This entry searches for the biaxial strain in the (111) plane at which the density of FeSi (P2_13) is 6.345 g/cm³, allowing 0.020 g/cm³. r2SCAN calculations in VASP supply the values. Runs are possible only at the following settings: -2, -1, 0, +1 and +2 %.

At +1 % the result is 6.428 g/cm³.

So far the result is too high. It is known that stretching a crystal usually lowers its density. That points to +2 % as the next setting, and it gives 6.333 g/cm³.

That is close enough to the target of 6.345 g/cm³, and the search stops after two runs.